## Finding the pressure that gives YH2F (P4/mmm) a chosen minimum direct gap

The aim here is to find the pressure at which the minimum direct gap of YH2F (P4/mmm) reaches 2.837 eV, to within 0.020 eV. This was done with calculations using r2SCAN in Quantum ESPRESSO 7.5. The geometries come from an earlier relaxation with PBEsol. The calculations were limited to the settings 0, 1.5, 3 and 6 GPa. Any answer therefore refers to one of these values rather than to a point in between.

The search began with a run at 0 GPa, giving 3.009 eV.

The first run used the setting at one end of the available range, and the value it gave was too high. This meant that only the settings on one side of it were left to try, so the next run used 1.5 GPa, which gave 2.924 eV.

A linear estimate based on the last two runs gives about 3.0 GPa. The nearest available setting is 3 GPa, and there the result is 2.839 eV.

As this falls within the tolerance, no further runs were needed.